## GaInS3 (R32): setting the volume per atom through the choice of biaxial strain in the (0001) plane

Which biaxial strain in the (0001) plane brings the volume per atom of GaInS3 (R32) to 20.29 Å³, within 0.03 Å³? Calculations with PBEsol in VASP 6.6.1 can answer this. No settings other than -0.8, 0, +0.8 and +1.6 % can be used for the runs.

At 0 %, the calculation gives 19.92 Å³. Because stretching a crystal usually gives it more volume, and the current value is too low, the appropriate next step is +0.8 %. The run there gives 20.11 Å³. Drawing a straight line through the two most recent points puts the target near +1.56 %, so the next run is at +1.6 %, the closest setting available, and it yields 20.30 Å³. The result is within the tolerance, which ends the search after three runs.